We look for the biaxial strain in the (001) plane that gives Ag (fcc) a Drude plasma energy of 9.402 eV, within 0.004 eV, using r2SCAN calculations in the unnamed code. The available runs cover -3, -2, -1 and 0 % and nothing in between.

The search opens at 0 %, where the result is 9.343 eV.

The search began at one boundary of the settings, where the value proved too low. Moving to the only side left, it tries -2 % and finds 9.404 eV.

This lies close enough to the target to end the search.

Between the runs, interpolation puts the exact value of 9.402 eV at about -1.93 %.